Target: a volume per atom of 13.19 Å³ for Al2NiRu (P4mm), within 0.01 Å³. The setting varied is strain along [001] under uniaxial stress, and the volume per atom is calculated with RPBE using SIESTA 5.4.2. Only the following settings can be checked: 0, +0.5, +1 and +1.5 %.

Starting at 0 % yields 13.10 Å³. So far the value is too low, and stretching a crystal usually gives it more volume. On that basis +0.5 % is next. Outcome: 13.13 Å³. From the last two points, a linear estimate places the target at about +1.50 %. The run at +1.5 %, the closest setting, returns 13.19 Å³. The result meets the target (13.19 Å³) within tolerance. Search complete.